A search over share of Se replaced by P for a target volume per atom of LaSe (rock salt)

At which share of Se replaced by P does LaSe (rock salt) have a volume per atom of 27.28 Å³, within 0.02 Å³? We answer this question with PET-OMAD-S calculations in UPET. We can only run the calculations at 0, 25, 50, 75 and 100 %.

At 50 %, our first run yields 27.13 Å³. The value lies below the target. Since a single run does not tell us the direction, we try 100 % next and obtain 26.93 Å³. Since the last step moves the result away from the target, we turn around and run at 25 %. It yields 27.20 Å³. We fit a straight line to the last two runs and find the target at roughly 3 %. Running at 0 %, the nearest available setting, gives 27.27 Å³. The result falls within the tolerance, so no further run is needed.